Adjusting biaxial strain in its plane to reach a target ionisation energy in BiSbSe3 (single layer)

This section finds the biaxial strain in its plane at which the ionisation energy of BiSbSe3 (single layer) comes to 5.587 eV, within 0.008 eV, using calculations with WC in GPAW. The crystal structures had been relaxed with PBEsol before these calculations. Calculations are available only at 0, +1.2, +2.4 and +4.8 %.

A first run at +4.8 % yields 5.721 eV. The search began at the end of the range of settings, where the result came out too high. This leaves settings on one side only. With +1.2 % the calculation gives 5.607 eV.

That moved toward the target without reaching it. The next run goes further, to 0 %, and gives 5.569 eV. Since 0 % and +1.2 % are neighbouring settings whose results bracket the target of 5.587 eV, and neither is within the tolerance, no setting fits. The best available is 0 %, giving 5.569 eV. Joining the two results by a straight line suggests about +0.6 %.

The runs are listed here in the order in which they were made.

```
strain (%)  ionisation energy (eV)
4.8                          5.721
1.2                          5.607
0                            5.569
```